Among 13 films that contain zinc, I look for one whose ionisation energy is 6.2 eV within 0.1 eV. Each candidate gets its own LDA calculation in SIESTA. For each candidate, the mean nearest-neighbour distance from earlier calculations is:

```json
[
  {"candidate": "MgZnSe2(10-10)", "crystal structure": "P6_3mc", "film": "7.2 Å", "mean nearest-neighbour distance (Å)": 2.427},
  {"candidate": "ZnTe(110)", "crystal structure": "zinc blende", "film": "6.6 Å", "mean nearest-neighbour distance (Å)": 2.589},
  {"candidate": "ZnF2(001)", "crystal structure": "rutile", "film": "6.3 Å", "mean nearest-neighbour distance (Å)": 1.905},
  {"candidate": "BaZnAsF(100)", "crystal structure": "P4/nmm", "film": "8.4 Å", "mean nearest-neighbour distance (Å)": 2.486},
  {"candidate": "Zn3Cd2F10(001)", "crystal structure": "–", "film": "8 Å, Cd at the surface", "mean nearest-neighbour distance (Å)": 2.006},
  {"candidate": "Zn2CdHg3Te6(010)", "crystal structure": "Cm", "film": "13.4 Å", "mean nearest-neighbour distance (Å)": 2.670},
  {"candidate": "ZnSiSb2(11-20)", "crystal structure": "P3m1", "film": "4.3 Å", "mean nearest-neighbour distance (Å)": 2.511},
  {"candidate": "ZnO(10-10)", "crystal structure": "wurtzite", "film": "8.4 Å", "mean nearest-neighbour distance (Å)": 1.891},
  {"candidate": "Mg3Zn2O5(110)", "crystal structure": "–", "film": "7 Å, Zn at the surface", "mean nearest-neighbour distance (Å)": 2.038},
  {"candidate": "ZnHg2Te2Se(100)", "crystal structure": "Imm2", "film": "6.6 Å", "mean nearest-neighbour distance (Å)": 2.616},
  {"candidate": "CaZn2Sb2(11-20)", "crystal structure": "P-3m1", "film": "6.6 Å", "mean nearest-neighbour distance (Å)": 2.722},
  {"candidate": "Zn2TeSe(11-20)", "crystal structure": "R3m", "film": "6.2 Å", "mean nearest-neighbour distance (Å)": 2.459},
  {"candidate": "Mg2ZnCdO4(001)", "crystal structure": "–", "film": "12 Å, Cd at the surface", "mean nearest-neighbour distance (Å)": 2.091}
]
```

Earlier results for films that contain zinc show that those with a larger mean nearest-neighbour distance mostly have a smaller value of ionisation energy. I use this to choose the next candidate.

For ZnTe(110), the first candidate, the ionisation energy comes out as 5.3 eV. That is too low, so I take a crystal with a smaller mean nearest-neighbour distance next: MgZnSe2(10-10), whose mean nearest-neighbour distance is 2.427 Å. It gives 6.1 eV. The result lies within the tolerance, so this crystal is the one sought.